This search finds the biaxial strain in the (010) plane that gives SbI3Cl8 (P-1) a volume per atom of 30.884 Å³, within 0.070 Å³. Each run is an r2SCAN+D3(BJ) calculation in VASP 6.6.1. The accessible settings are limited to -4.5, -3, -1.5 and 0 %.

The search starts at -3 %, which gives 30.426 Å³. The current value is too low, and stretching a crystal usually gives it more volume. This points to -1.5 % as the next setting. It gives 30.875 Å³. This is within the tolerance, so the search ends.